Calculations with MACE-MPA-0 in MACE 0.3.16 were run to find the share of Ni replaced by Fe that brings the lattice parameter b of NiSi (Pnma) to 3.221 Å, within 0.005 Å. Runs are restricted to 0, 6.25, 12.5 and 25 %, and no intermediate settings can be computed.

A first run at 12.5 % results in 3.208 Å. With the value below the target and only one run so far, a second run at 6.25 % is needed. It yields 3.231 Å. Here no available setting meets the tolerance. The target of 3.221 Å falls between the results for the adjacent settings 6.25 % and 12.5 %. The closest result is 3.231 Å, from 6.25 %. On a straight line between the two, the target would lie at about 9.0 %.